There are 10 crystals that contain lead. We need one with a Young's modulus of 119 GPa within 5 GPa. Each candidate is run separately with vdW-DF-C09 in SIESTA 5.4.2. Earlier runs already give the formation energy for all candidates. See the table.

| candidate | structure | formation energy (eV/atom) |
|---|---|---|
| TaPb2BiO6 | Pmna | -1.86 |
| PbTiO3 | cubic perovskite | -2.60 |
| Sr2PbO4 | I4/mmm | -2.21 |
| PdPb2 | I4/mmm | -0.14 |
| CdPbSeS | R3m | -0.61 |
| SnPbO2 | P4/nmm | -1.29 |
| GePb3C2 | Imm2 | 1.18 |
| BaPbO3 | cubic perovskite | -2.00 |
| Ag2PbS2 | P-3m1 | -0.37 |
| Ba3Al2Pb2 | Immm | -0.54 |

For crystals that contain lead, earlier results show a trend: those with a higher formation energy mostly have a lower Young's modulus. The search uses this. The first run is on Sr2PbO4. It gives 138 GPa. Above target. Next candidate: TaPb2BiO6, whose formation energy is higher at -1.86 eV/atom. Result: 120 GPa. This crystal fits the target 119 GPa. The search ends here, after two runs.